# Searching crystals of three elements for a target Fermi velocity

Among 14 crystals of three elements, we looked for a Fermi velocity of 2.402 ×10⁵ m/s, within 0.200 ×10⁵ m/s. The Fermi velocity was computed with PBEsol in GPAW for one candidate at a time.

For each candidate, the volume per atom is known from earlier calculations, as shown in the following table.

| candidate | volume per atom (Å³) |
|---|---|
| Ta2OsMo (Heusler) | 15.96 |
| GaNiAs (half-Heusler) | 15.22 |
| AlFe2Mo (Heusler) | 12.17 |
| TiNi2Cu (Heusler) | 11.79 |
| Ta2GaC (R3m) | 14.01 |
| SrZrSb2 (R-3m) | 28.99 |
| V2FeAu (P4/mmm) | 13.54 |
| Co2RhIr (Cm) | 12.15 |
| LiTaRu2 (Heusler) | 13.84 |
| Pd2SiGe (C222) | 15.16 |
| LaMnGa2 (P4/mmm) | 18.87 |
| HgRuAs2 (R3m) | 23.21 |
| CdAg2Sn (F-43m) | 19.78 |
| TiVN2 (P-3m1) | 9.09 |

Among crystals of three elements, a larger volume per atom mostly goes with a higher Fermi velocity, according to earlier results. This trend guided the search.

HgRuAs2 was calculated first. It gives 3.702 ×10⁵ m/s. The value is too high. The next candidate, CdAg2Sn, has a smaller volume per atom of 19.78 Å³ and gives 9.603 ×10⁵ m/s. CdAg2Sn does not follow the rule of thumb, since its result lies further from the target. The volume per atom is not the only factor. To lower the result, we chose TiVN2, whose volume per atom is smaller (9.09 Å³). This gives 2.600 ×10⁵ m/s. This is the crystal that was sought.